Task: find which of 11 crystals of space group I-4m2 has an elastic constant C33 of 203 GPa, within 10 GPa. Elastic constant C33 calculated one candidate at a time with SevenNet-l3i5 in SevenNet. Candidates with their formation energy, as calculated before:

| candidate | formation energy (eV/atom) |
|---|---|
| AlCoNiCu | -0.2631 |
| BeCd2Se2S | -0.6545 |
| HfCoNiSi2 | -0.7666 |
| GdPdRuSi2 | -0.8848 |
| NdFeCoGe2 | -0.5687 |
| LaTaSi2O8 | -2.8389 |
| CoNiPt2 | -0.1038 |
| YTaSi2O8 | -2.9386 |
| Zr2HfNbN4 | -1.5478 |
| Si9C | 0.1506 |
| ScTaSi2O8 | -2.9352 |

Previous results for crystals of space group I-4m2: higher formation energy, mostly lower elastic constant C33. Used to order the candidates.

First candidate: BeCd2Se2S. Elastic constant C33: 86 GPa.

This is too low, so the next candidate has a lower formation energy: GdPdRuSi2, with -0.8848 eV/atom. It gives 209 GPa.

That meets the target of 203 GPa, so this crystal is the one looked for. Stopped after two runs.